Finding a crystal with a chosen bulk modulus among crystals with the fluorite structure

Among 8 crystals with the fluorite structure, one is sought whose bulk modulus is 61 GPa within 3 GPa. Calculations with PBEsol in VASP 6.6.1 are run on one candidate after another. Earlier calculations give the mean nearest-neighbour distance for each candidate:

```
candidate,mean nearest-neighbour distance (Å)
BiO2,2.359
PtSn2,2.796
NiCu2,2.335
TiBr2,2.822
CdF2,2.337
BaF2,2.675
TiCl2,2.650
TiF2,2.207
```

The choice is guided by earlier results for crystals with the fluorite structure. There, crystals with a larger mean nearest-neighbour distance mostly had a lower bulk modulus. For TiCl2, the first candidate, the calculation gives 66 GPa. The result is too high. We move to BaF2, whose mean nearest-neighbour distance is larger at 2.675 Å, and get 63 GPa. This is the crystal we were looking for, so the search stops here.